We ask at which biaxial strain in the (111) plane the mean nearest-neighbour distance of Ge (diamond) reaches 2.4836 Å within 0.0010 Å, and answer this with PBE calculations in GPAW. We compute this quantity only at -1.6, -0.8, 0, +0.8 and +1.6 %.

We start at +1.6 % and obtain 2.5001 Å. The value so far is too high. Since stretching a crystal usually moves its atoms apart, the next run uses +0.8 %, which gives 2.4986 Å. This moves toward the target without reaching it. A further step to 0 % gives 2.4972 Å. Moving further, to -1.6 %, gives 2.4705 Å, as the previous step went the right way but stopped short of the target. Drawing a straight line through the two latest results places the target at about -0.81 %. At the nearest setting, -0.8 %, we find 2.4835 Å. This result lies within the tolerance, and the search ends.